Pressure as a route to a target mean nearest-neighbour distance in Au3Pd3Sn2 (Pmm2)

To find the pressure that brings the mean nearest-neighbour distance of Au3Pd3Sn2 (Pmm2) to 2.784 Å within 0.002 Å, runs with PBEsol in VASP are made at several settings. Runs could be performed at 0, 4, 8 and 12 GPa and at no other settings.

Starting at 0 GPa, the value obtained is 2.819 Å. The value so far was too high. Since pressure usually brings the atoms closer together, the next run moved to 4 GPa, which gave 2.801 Å.

Drawing a straight line through the last two results puts the target near 7.8 GPa, so the next run is at 8 GPa, the closest setting available. It gives 2.784 Å. The result falls within the tolerance, which concluded the search.